Which of 8 crystals of space group P-4m2 that contain nitrogen has a density of 5.317 g/cm³, within 0.200 g/cm³? We calculate the density one candidate at a time with PBE in VASP 6.6.1. The mean atomic mass, already known, is listed for each candidate:

```
candidate  mean atomic mass (u)
Ca3Si2N                    31.7
CaZr2N2                    50.1
LaLu2N3                    88.5
Ga4PN3                     44.0
Al2BiN                     69.2
Mg3Si2N                    23.8
B2BiN                      61.2
ZnSnN2                     53.0
```

Earlier results for crystals of space group P-4m2 that contain nitrogen show that a higher mean atomic mass mostly goes with a higher density, which guides the choice.

1. The first candidate, ZnSnN2, gives 6.326 g/cm³.
2. This is too high, so a crystal with a lower mean atomic mass follows: Ga4PN3 (44.0 u), giving 5.320 g/cm³.

This crystal is the one sought, and the search ends.